### Among films that contain magnesium, a crystal with a given work function

One at a time, 11 films that contain magnesium are calculated with PBEsol in VASP until one shows a work function of 3.46 eV, within 0.03 eV. Listed below is the mean nearest-neighbour distance of each candidate, taken from earlier calculations.

| candidate | crystal structure | film | mean nearest-neighbour distance (Å) |
|---|---|---|---|
| LaMgAg2(110) | Heusler | 7.6 Å | 2.981 |
| MgAg(110) | CsCl type | 9.3 Å | 2.818 |
| MgZnCdO3(100) | P2_1/m | 5.5 Å | 2.011 |
| MgCdPtSi(10-10) | – | 7 Å, Cd at the surface | 2.563 |
| Mg3Sn(0001) | P6_3/mmc | 5.2 Å | 3.118 |
| Mg10CdPb(10-10) | P-62m | 14.3 Å | 3.075 |
| Mg3Al4Tl2Cu3(001) | – | 11 Å, Tl at the surface | 2.598 |
| Mg3Cd(111) | Cu3Au type | 7.6 Å | 3.103 |
| MgCu3(11-20) | R-3m | 6.8 Å | 2.477 |
| MgAl2Si2(11-20) | P-3m1 | 8.1 Å | 2.540 |
| CaMgAg6(100) | – | 8 Å, Ca at the surface | 2.837 |

For films that contain magnesium, earlier results indicate that the work function is mostly smaller where the mean nearest-neighbour distance is larger. The search uses this as a guide. To begin with, MgCu3(11-20) is calculated and yields 3.89 eV. Too high a result calls for a larger mean nearest-neighbour distance, and CaMgAg6(100), with 2.837 Å, gives 3.48 eV. The crystal thus meets the target within the tolerance, and the search ended.